Runs with MACE-MPA-0 in MACE were used to locate the share of Ba replaced by Sr at which the volume per atom of BaO (NiAs type) equals 18.256 Å³ to within 0.200 Å³. The set of possible settings is fixed: 0, 33.3, 66.7, 83.3 and 100 %.

Starting at 33.3 %, the result is 20.342 Å³. The value is above the target. With a single point the direction is unknown, so I tried 0 % next, which gives 21.632 Å³. From the last two runs, a linear estimate lands at about 87 %. At 83.3 %, the closest setting available, the result is 18.237 Å³. That is within the tolerance, so the search stops here.